The question was which of these 13 crystals that contain tantalum reaches a density of 6.303 g/cm³, give or take 0.300 g/cm³. I worked through them one by one with PBE in the unnamed code.

The mean atomic mass is already known for every candidate, and I list it below.

```
candidate            mean atomic mass (u)
TaNb3Sb4 (Pmm2)                       118
TaW3Si7Ge (Cm)                         83
TaCo (CsCl type)                      120
TaW2MoCN3 (P3m1)                       87
SrLi2Ta2O7 (I4/mmm)                    48
TaSnS2 (P6_3/mmc)                      91
LiTaO3 (Cmcm)                          47
TaC (P6_3/mmc)                         96
Ti2TaMoCN3 (P3m1)                      53
LaTa2AgO7 (I-4m2)                      66
Hf2TaNbC4 (C2/m)                       85
TaCo8NiMo2 (Pmm2)                      75
KLa2TaO6 (P4mm)                        59
```

The choice was guided by earlier results on crystals that contain tantalum: those with a higher mean atomic mass mostly also have a higher density. I started with TaNb3Sb4, whose density came out at 9.161 g/cm³. That was too high. I tried TaC next, with a mean atomic mass of 96 u, which is lower, and found 12.155 g/cm³. With TaC I ended up further from the target, which the rule of thumb didn't predict. Other factors besides mean atomic mass must matter. I kept going. As the value was too high, SrLi2Ta2O7 was taken next because of its lower mean atomic mass of 48 u. A value of 6.539 g/cm³ was obtained. So this is the crystal I was looking for, and I stopped after three runs.